Dependence of the lattice parameter b of SiGeC (C2/m) on share of Si replaced by Ga

The target is a lattice parameter b of 3.393 Å for SiGeC (C2/m), within 0.007 Å. The corresponding share of Si replaced by Ga is located by a sequence of PBE calculations in GPAW. The set of settings at which runs are possible is limited to 0, 8.33, 12.5 and 25 %.

The initial run is made at 0 % and yields 3.436 Å. The search began at an extreme of the available settings. The value obtained there was too high, which leaves only settings on one side. Of these, 12.5 % is taken next and gives 3.366 Å. A straight line through the last two runs reaches the target at about 7.7 %. The nearest available setting, 8.33 %, gives 3.390 Å. Since this is within the tolerance, the search terminates here, having required three runs.